**Finding the number of layers that gives ZnCd3Se4 (I-42m) the wanted band gap**

We looked for the number of layers at which the band gap of ZnCd3Se4 (I-42m) comes to 1.142 eV, give or take 0.060 eV. All runs were done with PBE+D3(BJ) in the unnamed plane-wave code. The available runs cover 1, 2, 3 and 5 layers, and nothing in between or beyond.

At 2 layers, the first result is 1.433 eV. Too high so far. To see which way the value moves, we add a run at 1 layer, which gives 2.046 eV. The last step went the wrong way, so the next run is on the other side, at 3 layers. It gives 1.164 eV. That is within the tolerance, so the search stops here.